# Tuning of the minimum direct gap of In2CdTe2Se2 (C2) by strain along [100] under uniaxial stress

For In2CdTe2Se2 (C2), the strain along [100] under uniaxial stress giving a minimum direct gap of 1.557 eV within 0.010 eV is located with mBJ calculations in VASP. All structures had been relaxed with PBE before the values were calculated. Only -3, -1.5, 0, +1.5 and +3 % are supported as settings for new runs.

At 0 %, a value of 1.497 eV is obtained.

Since the result is too low and one run does not show the direction, +1.5 % is tried next. The result is 1.561 eV.

With this, 1.557 eV is matched within the tolerance after two runs, and the search is closed.